# Screening crystals that contain gallium for a target volume per atom

Among 11 crystals that contain gallium, we look for one with a volume per atom within 0.60 Å³ of 10.86 Å³. Calculations with r2SCAN in the unnamed code are run for one candidate at a time.

Below, each candidate is listed with its mean atomic mass, which is known beforehand.

| candidate | mean atomic mass (u) |
|---|---|
| GaIn6Sb7 (R3m) | 115.07 |
| Ga2InAs2P (P3m1) | 72.51 |
| AlGa4InAs6 (Cm) | 72.52 |
| LuYSc8Ga2N12 (C2/m) | 38.79 |
| AlGaSbAs (Pmm2) | 73.35 |
| Ga2CoNi (P4mm) | 64.27 |
| GaIn5N6 (P3m1) | 60.66 |
| TaNbGa2O8 (Cm) | 45.11 |
| Ga2Ag9Sn (P-3m1) | 102.42 |
| GaAlN2 (R3m) | 31.18 |
| Al4GaIr5 (P4/mmm) | 113.88 |

For crystals that contain gallium, earlier results show that mean atomic mass and volume per atom mostly rise together: a higher mean atomic mass usually means a larger volume per atom. The choice follows from this.

1. The first candidate is Ga2InAs2P, with a volume per atom of 23.75 Å³.
2. Since the value is too high, we choose GaAlN2, whose mean atomic mass is lower, at 31.18 u. Its result is 10.90 Å³.

No further crystals need to be checked, since this one is within the tolerance of the target.